The question here is which biaxial strain in the (001) plane brings the band gap of SrTiO3 (I4/mcm) to 4.08 eV, with a tolerance of 0.01 eV. The runs were done with GLLB-SC in GPAW. Before these calculations, all structures had been relaxed with PBE. Runs are possible only at the following settings: -3, -2, -1 and 0 %.

The first run, at 0 %, gives 3.90 eV. Starting from an extreme setting gave a value that is too low. That leaves settings on one side only, and the next run, with -2 %, gives 4.08 eV. This meets the target of 4.08 eV within the tolerance, so no further runs are needed. In total the search took two runs.